This section identifies which of 8 crystals of space group P3m1 has a net spin moment per atom of 1.305 μB, within 0.060 μB. The net spin moment per atom is calculated for one candidate at a time with BLYP in SIESTA 5.4.2. The calculations start from structures that had already been relaxed with PBEsol.

Values of density of states near the Fermi level for the candidates, obtained in earlier calculations, are collected in the table below.

| candidate | DOS within 0.2 eV of the Fermi level (states/eV per atom) |
|---|---|
| Fe3CoNi2 | 1.29 |
| CoNiPd2 | 1.21 |
| ZrHfVS6 | 0.63 |
| CoNiRu2 | 1.20 |
| Fe3CoPd2 | 1.07 |
| ZrHfVSe6 | 0.52 |
| ZrHfVO6 | 0.30 |
| Fe3CoPt2 | 1.10 |

In earlier work on crystals of space group P3m1, crystals with a higher density of states near the Fermi level were mostly found to have a larger net spin moment per atom. The search uses this tendency to select candidates.

Fe3CoNi2 is taken first and gives 1.483 μB. Since the result is too high, CoNiRu2 is chosen next for its lower density of states near the Fermi level (1.20 states/eV per atom). Its calculation yields 0.446 μB. By a linear estimate, the target corresponds to a density of states near the Fermi level of about 1.27 states/eV per atom. CoNiPd2, whose density of states near the Fermi level of 1.21 states/eV per atom is nearest among the remaining candidates, yields 0.774 μB. The search ended without a match. The results so far and the rule that guided the search place the wanted crystal at a density of states near the Fermi level between 1.21 states/eV per atom and 1.29 states/eV per atom, but none of the untried candidates lies in that range. The closest result was that of Fe3CoNi2, at 1.483 μB.